Which biaxial strain in the (001) plane gives Sr2HfTiO6 (I4/m) a mean nearest-neighbour distance of 2.100 Å within 0.001 Å? Calculations with SevenNet-l3i5+D3(BJ) in SevenNet answer this. Calculations are available only at -1.5, -1, -0.5 and 0 %.

At -1.5 %, the first calculation yields 2.095 Å. Because stretching a crystal usually moves its atoms apart, a value that is too low points to -1 % as the next setting. That run gives 2.100 Å. The tolerance is met, and the search concludes.